## How to set the pressure so that Si2Ge2SnC (P3m1) reaches a chosen lattice parameter c

The question is at which pressure the lattice parameter c of Si2Ge2SnC (P3m1) reaches 11.908 Å, within 0.008 Å. I answered it with LDA calculations in CP2K. You can't pick an arbitrary value here. Runs are possible only at 0, 2, 4 and 8 GPa.

I started at 0 GPa, which gives 12.124 Å. At this point the result is too high. The physics helps here: pressure usually shortens the lattice parameters. So 2 GPa is the sensible next step, and it returns 12.014 Å. Drawing a straight line through the last two points puts the target near 3.9 GPa. The closest setting I can use is 4 GPa, and it gives 11.929 Å. Moving on in the same direction, to 8 GPa, gives 11.909 Å. The result is within the tolerance around the target, which ends the search after four runs.